Step by step: reaching a chosen uniaxial stress in Si (diamond) by changing the strain along [001] under uniaxial stress

At which strain along [001] under uniaxial stress does the uniaxial stress of Si (diamond) reach 2.6 GPa, within 0.2 GPa? We answer this with calculations using PBEsol in VASP 6.6.1. Runs are available at -2, -1, +1 and +2 % and at no other settings.

A first calculation at -1 % yields -1.2 GPa. A value that is too low can be corrected with some basic physics: more stretching needs more tensile stress. So we move to +2 %. This gives 2.5 GPa. This is within the tolerance of the target, so the search ends here after two runs.